### A search among crystals of space group P1 for a prescribed density

This search examines 12 crystals of space group P1 for a density of 13.228 g/cm³, with a tolerance of 0.100 g/cm³. Each candidate is calculated individually with PBEsol, using VASP. The mean atomic mass of each candidate is already known and is listed below.

| candidate | mean atomic mass (u) |
|---|---|
| Ga5InAs2P4 | 61.4 |
| Al3Ga2InAs4P2 | 58.1 |
| ScAlGa2O6 | 30.7 |
| Mg4HfSi2SnN8 | 35.2 |
| Al6Ga4In2As3P9 | 48.9 |
| Na2CaZrO4 | 30.2 |
| Hf3Si6Ge3N16 | 40.9 |
| ScInSiSnO7 | 38.1 |
| Li3Mg2AgC4O12 | 19.0 |
| Ta4Nb2CN2 | 105.5 |
| Al2Ga4PN5 | 36.2 |
| ZnBePb2As4 | 98.6 |

Earlier results for crystals of space group P1 show that those with a higher mean atomic mass mostly have a higher density. This guides the choice of candidates.

The first calculation, for ZnBePb2As4, gives 6.639 g/cm³. The value is below the target. A higher mean atomic mass is therefore sought, and Ta4Nb2CN2 (105.5 u) is calculated next, giving 13.198 g/cm³. Accordingly, this is the crystal sought, and the search is concluded.